Finding the strain along [010] under uniaxial stress at which V2MoO8 (Cmm2) reaches a set electronic permittivity

I want the strain along [010] under uniaxial stress at which V2MoO8 (Cmm2) has an electronic permittivity of 5.44, to within 0.01. The runs are r2SCAN calculations in the unnamed plane-wave code. I can only run the calculations at -2.25, -1.5, -0.75 and 0 %.

Starting point: -0.75 %, giving 5.58. Too high. With a single run I cannot tell the direction, so I make a second run at -2.25 %, which gives 5.43. This is close enough to 5.44, and the search ends. Interpolated between the runs, the value would be exactly 5.44 at roughly -2.150 %.